## Matching a given volume per atom among crystals of two elements

The aim is to find which of 12 crystals of two elements has a volume per atom of 12.310 Å³, within 0.400 Å³. The volume per atom is calculated for one candidate at a time with PBEsol in VASP.

The table below lists each candidate together with its mean atomic mass, which is already known.

| candidate | mean atomic mass (u) |
|---|---|
| CaBr2 (Pnnm) | 67 |
| Cr3O (P-31c) | 43 |
| ScBe5 (P6/mmm) | 15 |
| MoGe2 (I4/mmm) | 80 |
| CuRh2 (I4/mcm) | 90 |
| Cu3Pd (I4/mmm) | 74 |
| CuBi (NiAs type) | 136 |
| WGe (Pmma) | 128 |
| GaAu5 (R32) | 176 |
| AuCl (rock salt) | 116 |
| Ti2Cd (I4/mmm) | 69 |
| CoSi2 (P6/mmm) | 38 |

Among crystals of two elements, earlier calculations indicate that those with a higher mean atomic mass generally also have a larger volume per atom, and the selection was made on this basis.

The first calculation, for MoGe2, yields a volume per atom of 14.856 Å³.

Since the result is too high, CaBr2 is chosen next for its lower mean atomic mass of 67 u. Its calculated value is 31.939 Å³.

For CaBr2, the value departs from the target against the expected trend. This shows that other factors besides the mean atomic mass play a part. The search continues. Since the result is too high, ScBe5 is chosen next for its lower mean atomic mass of 15 u. Its calculated value is 10.245 Å³.

The straight line through the two latest results indicates a mean atomic mass of about 20 u. Among those left, CoSi2, at 38 u, is nearest. It yields 12.128 Å³.

This crystal is therefore the one sought.